We seek the biaxial strain in its plane at which NbTe2 (single layer) has a work function of 5.05 eV, to within 0.01 eV. The answer comes from PBE calculations run in ABINIT 10.8.3. No settings other than -1.2, 0, +1.2 and +2.4 % can be run.

A first run at 0 % gives 5.03 eV.
This value is too low. One run does not show which way to move, so a second run is made at +2.4 %. It gives 5.13 eV.
With the target between the values at 0 % and +2.4 %, the search moves to +1.2 %. This run gives 5.08 eV.
The search ends without a setting inside the tolerance. The target of 5.05 eV falls between the results for the adjacent settings 0 % and +1.2 %. The better of these is 0 %, which gives 5.03 eV. Interpolating linearly between them gives roughly +0.5 %.